# Searching crystals of space group R3c that contain oxygen for a chosen density

The aim was to find, among 14 crystals of space group R3c that contain oxygen, one whose density is 6.732 g/cm³ to within 0.200 g/cm³, calculating candidates one after another with SevenNet-0 in SevenNet 0.13.0.

The candidates and their known mean atomic mass are as follows.

```json
[
  {"candidate": "VIrO3", "mean atomic mass (u)": 58},
  {"candidate": "MgHfO3", "mean atomic mass (u)": 50},
  {"candidate": "NbCuO3", "mean atomic mass (u)": 41},
  {"candidate": "LiOsO3", "mean atomic mass (u)": 49},
  {"candidate": "HfCdO3", "mean atomic mass (u)": 68},
  {"candidate": "YFeO3", "mean atomic mass (u)": 39},
  {"candidate": "YScO3", "mean atomic mass (u)": 36},
  {"candidate": "Ag3AsO3", "mean atomic mass (u)": 64},
  {"candidate": "MgTiO3", "mean atomic mass (u)": 24},
  {"candidate": "ScFeO3", "mean atomic mass (u)": 30},
  {"candidate": "TiInO3", "mean atomic mass (u)": 42},
  {"candidate": "NaTaO3", "mean atomic mass (u)": 50},
  {"candidate": "ZnSnO3", "mean atomic mass (u)": 46},
  {"candidate": "BiFeO3", "mean atomic mass (u)": 63}
]
```

For crystals of space group R3c that contain oxygen, earlier results show a higher density mostly where the mean atomic mass is higher, so this trend guides the search.

The first candidate is LiOsO3, whose density comes out as 8.105 g/cm³.

This is too high, so we turned to a crystal with a lower mean atomic mass: YFeO3, whose mean atomic mass is 39 u, gives 5.280 g/cm³.

The result is under the target, so the next choice was ZnSnO3, with its higher mean atomic mass of 46 u. It gives 6.560 g/cm³.

That is close enough to the target, 6.732 g/cm³, and the search ends with this crystal after three runs.